Which of these 11 crystals that contain aluminium reaches a density of 3.8 g/cm³, within 0.2 g/cm³? We find out by running LDA in SIESTA on one candidate after another. Each candidate's mean atomic mass is known in advance, and the table lists it.

| candidate | structure | mean atomic mass (u) |
|---|---|---|
| Al2Pt | I4/mmm | 83 |
| AlGaIn3N5 | R3m | 51 |
| Al3Si | P6_3/mmc | 27 |
| TaAlCo2 | P4/mmm | 81 |
| AlGaIn3As5 | R3m | 82 |
| TiAl | WC type | 37 |
| LiAlCu2 | Heusler | 40 |
| Al2O3 | R3m | 20 |
| AlB2N3 | Imm2 | 15 |
| Al2Ga3In3N8 | Pm | 45 |
| AlGa2N3 | I-4m2 | 35 |

We can use a trend from earlier results. For crystals that contain aluminium, the density is mostly higher where the mean atomic mass is higher. The first candidate, AlGa2N3, comes out at 5.3 g/cm³. Too high, so we move to a lower mean atomic mass and try Al2O3 (20 u), which gives 3.8 g/cm³. So this is the crystal we wanted, and the search ends here.